Worked example: which of the oxygen vacancies has the wanted defect formation energy

Exercise: search 12 oxygen vacancies for a defect formation energy of 5.91 eV. The tolerance is 0.20 eV. We calculate one candidate at a time with MACE-MPA-0+D3(BJ) in MACE. Before starting, we collect the maximum shift of a host atom of each candidate. These results come from earlier calculations and appear in the table below.

```
candidate,crystal structure,defect,max. shift of a host atom (Å)
In2Ge2O7,Fd-3m,"O vacancy (4-fold site), cell of 43 atoms",0.097
BaSrZrTiO6,F-43m,"O vacancy, cell of 29 atoms",0.149
Bi2SeO5,Aem2,"O vacancy (site 4 of 6), cell of 31 atoms",0.326
Li3AsO4,Pmn2_1,"O vacancy (site 3 of 3), cell of 31 atoms",0.330
LiTaO3,R3c,"O vacancy, cell of 39 atoms",0.182
Zn3AlInO6,R3m,"O vacancy (site 6 of 6), cell of 32 atoms",0.396
TaSbO5,Amm2,"O vacancy (next to 2 Sb), cell of 27 atoms",0.439
ScAlIn2O6,P-6m2,"O vacancy (next to 3 Al), cell of 39 atoms",0.196
NaScO2,R-3m,"O vacancy, cell of 27 atoms",0.102
ZrHfTi2O8,P2,"O vacancy (site 1 of 4), cell of 23 atoms",0.244
YTaSi2O8,I-4m2,"O vacancy (site 2 of 2), cell of 35 atoms",0.331
HfO2,P4_2/mnm,"O vacancy, cell of 23 atoms",0.192
```

Earlier results give us a guide for oxygen vacancies. In them, the maximum shift of a host atom and the defect formation energy mostly move in opposite directions. So a larger maximum shift of a host atom points to a lower defect formation energy.

The search begins with the O vacancy in TaSbO5, which gives 2.41 eV. This is too low. So we choose a crystal with a smaller maximum shift of a host atom: the O vacancy in ZrHfTi2O8, with 0.244 Å. It gives 5.65 eV. The linear estimate gives a maximum shift of a host atom of 0.228 Å. The best match left is the O vacancy in ScAlIn2O6, at 0.196 Å. The calculation gives 5.98 eV. This lies within the tolerance. The search therefore stops at this crystal.